Which biaxial strain in the (0001) plane gives the wanted maximum zone-centre phonon frequency without LO shift for Al4C3 (R-3m)

The task is to find the biaxial strain in the (0001) plane at which the maximum zone-centre phonon frequency without LO shift of Al4C3 (R-3m) reaches 863 cm⁻¹, within 1 cm⁻¹. Calculations with PBEsol in VASP 6.6.1 answer it. Only -1.5, 0, +1.5 and +3 % can be used. Other settings are not available for runs.

First run: at 0 %, the value is 857 cm⁻¹.

The value is too low. With only one run, the right direction is unclear. The second run, at -1.5 %, gives 854 cm⁻¹.

The last two runs suggest, on a straight line, a setting of about +3.0 %. The nearest available one is +3 %. At +3 %, the value is 863 cm⁻¹.

The result meets the target of 863 cm⁻¹ within the tolerance. The search stops after three runs.

The table lists all runs described above. They appear in the order they were made.

| strain (%) | max. phonon at Γ, no LO shift (cm⁻¹) |
|---|---|
| 0 | 857 |
| -1.5 | 854 |
| 3 | 863 |